Which of 9 crystals that contain gallium has an elastic constant C11 of 161 GPa, within 9 GPa? The elastic constant C11 is calculated with PBEsol in Quantum ESPRESSO, one candidate at a time. The table below lists the formation energy for each candidate, taken from earlier calculations.

```
candidate          formation energy (eV/atom)
Li2GaPd (F-43m)                       -0.5407
GaHgO2 (P6_3/mmc)                     -1.2060
ScGaN2 (R-3m)                         -1.1087
ScAlGa2N4 (P-4m2)                     -1.0497
GaInN2 (I-42d)                        -0.2994
HfGaAu2 (Heusler)                     -0.4358
GaAlP2 (R3m)                          -0.4899
LiGaO2 (R-3m)                         -2.0568
GaAlAs2 (I-42d)                       -0.3745
```

For crystals that contain gallium, previous results indicate that the elastic constant C11 is mostly lower where the formation energy is higher. Candidates are chosen accordingly. The first candidate is GaAlAs2, whose elastic constant C11 comes out as 109 GPa. Since the result is too low, GaAlP2 is chosen next for its lower formation energy of -0.4899 eV/atom. The result is 160 GPa. This lies within the tolerance of the target, and the crystal is the one looked for. The search ends after two runs.